We searched 13 films with (110) faces for one with an electron affinity of 1.584 eV, within 0.100 eV, calculating the electron affinity of each candidate in turn with PBE in Quantum ESPRESSO. We started from the band gap of the candidates, which earlier calculations had already provided, as given below.

```
candidate       crystal structure                     film  band gap (eV)
BeS(110)              zinc blende                    8.6 Å          2.711
ScAl2GaN4(110)               P4mm                   10.7 Å          1.018
RbAu(110)               CsCl type                   11.9 Å          0.911
ZrGeTe4(110)               Cmc2_1                   11.5 Å          0.481
TiSnS4(110)                  Imma                   10.2 Å          0.854
GaN(110)              zinc blende                   11.2 Å          1.430
Li2O(110)            antifluorite                   14.7 Å          3.426
AlN(110)              zinc blende                    9.3 Å          2.566
AgBiO2(110)                Pmc2_1                    7.0 Å          1.212
CsRbClF(110)                 P4mm                   12.6 Å          4.623
HgTe(110)                       –  14 Å, Te at the surface          0.248
KCl(110)                rock salt                    6.8 Å          4.061
In3P2N(110)                     –   13 Å, N at the surface          0.154
```

Among films with (110) faces, earlier results indicated that the electron affinity was mostly smaller where the band gap was larger. The search was guided by this.

The first candidate was HgTe(110), whose electron affinity came out at 4.658 eV.

Because the last result was too high, KCl(110), with a larger band gap of 4.061 eV, was calculated next and gave 1.576 eV.

This was the crystal we had been looking for, and the search ended there.